We look among 12 crystals of space group Pmmm for one with a net spin moment per atom of 0.71 μB, within 0.03 μB. The candidates are calculated one after the other with PBEsol+SOC, using VASP. The crystal structures had been relaxed beforehand with another method, PBEsol.

Each candidate's density of states near the Fermi level, known from earlier work of this kind, is given in the table that follows.

\begin{tabular}{lr}
\hline
candidate & DOS within 0.2 eV of the Fermi level (states/eV per atom) \\
\hline
MnAlNiIr & 0.5 \\
CoPdPtRu & 1.5 \\
FeCoNiPt & 0.7 \\
Mn2PdPt & 0.5 \\
Co3Ni2IrRu2 & 1.2 \\
CoCuPdPt & 1.3 \\
FeCoPdPt & 0.7 \\
MnGaNiRh & 0.4 \\
MnZnNiRh & 0.5 \\
AlCoNiIr & 1.2 \\
MnAlNiRh & 0.4 \\
AlFeNiIr & 0.9 \\
\hline
\end{tabular}

For crystals of space group Pmmm, previous results indicate that the net spin moment per atom is mostly smaller where the density of states near the Fermi level is higher. The search makes use of this when choosing the next crystal. The first candidate is MnAlNiIr, whose net spin moment per atom comes out as 1.08 μB. Since the value exceeds the target, the next candidate should have a higher density of states near the Fermi level. This is FeCoNiPt, at 0.7 states/eV per atom, which yields 1.36 μB. With FeCoNiPt the value moved in the wrong direction, which shows that density of states near the Fermi level does not decide everything. The search continues. As the result lies above the target, the next choice is Co3Ni2IrRu2, with a higher density of states near the Fermi level of 1.2 states/eV per atom. It gives 0.69 μB. That matches the target, 0.71 μB, and the search ends here.